## Reaching a set mean nearest-neighbour distance in CdPb3Te4 (Pm-3m) by changing the biaxial strain in the (001) plane

Target: a mean nearest-neighbour distance of 3.1618 Å for CdPb3Te4 (Pm-3m), with a tolerance of 0.0006 Å. We vary the biaxial strain in the (001) plane and calculate each case with PBEsol in the unnamed plane-wave code. Any run has to use one of 0, +0.8, +1.6 and +2.4 %. Settings in between are not available.

We start at 0 % and get 3.1699 Å. The first run used an end of the available range and gave a value above the target. Only settings on one side remain, so +1.6 % is run next. It gives 3.1622 Å. That lands within the tolerance around the target 3.1618 Å, and we stop.